### Finding a crystal with a given mean nearest-neighbour distance among crystals that contain gallium

The question here is which of 9 crystals that contain gallium has a mean nearest-neighbour distance of 2.675 Å, within 0.030 Å. The mean nearest-neighbour distance is calculated with vdW-DF-C09 in SIESTA, one candidate at a time.

Before the search, we already know the mean atomic mass of each candidate, as listed below.

```
candidate         structure  mean atomic mass (u)
GaHgSe2                R-3m                107.06
LuGaO3     cubic perovskite                 58.54
GaSb               wurtzite                 95.74
GaS                    R-3m                 50.89
GaIn4N5                 I-4                 59.90
GaS                P6_3/mmc                 50.89
GaSbTe2Se               R3m                105.13
GaSe              rock salt                 74.35
GaBSbN                 Pmm2                 54.08
```

In earlier results for crystals that contain gallium, the mean nearest-neighbour distance was mostly larger when the mean atomic mass was higher. The next candidate is chosen with this in mind.

The search begins with LuGaO3, and the result is 2.052 Å. The value lies below the target. The next candidate, GaSb, has a higher mean atomic mass of 95.74 u and yields 2.669 Å. So this is the crystal that was looked for, and no further candidates need to be checked.